The question here is which biaxial strain in the (110) plane gives Sr2VO4 (I4/mmm) a strain normal to the plane of 1.0 %, within 0.1 %. I calculated it with PBEsol in Quantum ESPRESSO. Runs are possible at -1.5, -0.75, +0.75 and +1.5 % and at no other settings.

First run: +1.5 %, result -0.9 %. The result so far is too low. Since a crystal that is stretched in a plane usually gets thinner across it, I moved to +0.75 %, which gives -0.5 %. From a linear estimate over the last two runs, the target should be near -2.06 %. The nearest setting I can use is -1.5 %: 1.0 %. This meets the target of 1.0 % within the tolerance, and I stopped after three runs.